Calculations with PBE in GPAW are made one candidate at a time, to find which of 10 crystals of three elements has a volume per atom of 20.0 Å³, within 0.8 Å³. The mean atomic mass of every candidate is already known and is listed below.

| candidate | structure | mean atomic mass (u) |
|---|---|---|
| Cd2TeSe | P-6m2 | 107.85 |
| TaNbB2 | P4/mmm | 73.87 |
| SiSeS | I2_12_12_1 | 46.37 |
| CaCu2Ge2 | I4/mmm | 62.49 |
| MgCdTe2 | P-4m2 | 97.98 |
| Tl4Br3Cl | Cmmm | 136.59 |
| Sc2Si2O7 | C2/m | 23.46 |
| Zr3NbSi4 | Pmmm | 59.86 |
| ZrHfS4 | P2_1/m | 66.33 |
| HfTi3Si4 | P2_1/m | 54.30 |

For crystals of three elements, earlier calculations suggest that the volume per atom is mostly larger when the mean atomic mass is higher. The choice of candidates follows that trend. The first candidate is Sc2Si2O7, and its volume per atom comes out as 11.8 Å³. Below the target, then. Next in line is HfTi3Si4, chosen for its higher mean atomic mass of 54.30 u, and it gives 15.6 Å³. A straight line through the last two results puts the target at a mean atomic mass of about 90.01 u. Of the candidates left, MgCdTe2 comes nearest (97.98 u), and it gives 35.1 Å³. By a linear estimate from the last two results, the target lies near a mean atomic mass of 64.16 u. The closest remaining candidate is CaCu2Ge2, at 62.49 u, which yields 17.9 Å³. A linear estimate aims at a mean atomic mass of about 66.82 u, and ZrHfS4, at 66.33 u, is the nearest candidate remaining. It gives 20.4 Å³. This is the crystal the search was looking for, found after five runs.